**On the pressure at which LaAgSb2 (P4/nmm) attains a set density**

Sought: the pressure at which the density of LaAgSb2 (P4/nmm) reaches 8.23 g/cm³, within 0.04 g/cm³. This is answered by calculations with PBEsol in VASP. Runs are restricted to the settings 0, 2, 4 and 8 GPa.

The first run is made at 0 GPa. Result: 7.98 g/cm³. The value so far is too low. Since pressure raises the density, 4 GPa was run next. It gave 8.40 g/cm³. A straight line through the two latest results meets the target at about 2.4 GPa. The setting 2 GPa is taken as nearest and gives 8.20 g/cm³. The target is reached within the tolerance, and the search is stopped.